In this search, the setting that changes is the pressure, and the goal is a density of 5.163 g/cm³ for Ga2In2Se3S (P3m1), within 0.010 g/cm³. All runs use r2SCAN+D3(BJ) in GPAW. Only the following settings can be computed: 0, 0.5, 1 and 2 GPa.

The first run, at 2 GPa, gives 5.369 g/cm³.
With the current result too high, physics offers a clear hint: pressure raises the density. Following that hint, the search moves to 0.5 GPa, which gives 5.162 g/cm³.
The target of 5.163 g/cm³ has now been reached closely enough, and the search finishes after two runs.